**Pressure needed for a given minimum optical phonon frequency in MgHgTe2 (I-42d)**

Runs with r2SCAN in the unnamed code are used to find the pressure at which MgHgTe2 (I-42d) reaches a minimum optical phonon frequency of 20.6 cm⁻¹. A deviation of up to 0.4 cm⁻¹ is accepted. Calculations can be done for 0, 1, 2 and 3 GPa and for no other setting.

The first run, at 0 GPa, gives 25.4 cm⁻¹.

The first run sat at the edge of the available settings. Its value came out too high. All remaining candidates lie on one side, and 2 GPa is next. It yields 20.5 cm⁻¹. This is within the tolerance of the target, 20.6 cm⁻¹. The search ends here, after two runs.